Our target is a lattice parameter c of 15.2594 Å for GaInN2 (R-3m), within 0.0200 Å, and the setting to vary is the pressure. Each run is a PBEsol calculation in VASP 6.6.1. The calculations can only be run at a fixed set of settings, however: 0, 4, 8 and 16 GPa.

We begin at 0 GPa, which yields 15.4523 Å. At this point the value is too high. It is well established that pressure usually shortens the lattice parameters, so 4 GPa is the sensible next step. It gives 15.3565 Å. A straight line through the last two runs reaches the target at about 8.1 GPa. The nearest available setting is 8 GPa, which gives 15.2690 Å. That lies within the tolerance, and no further runs are needed.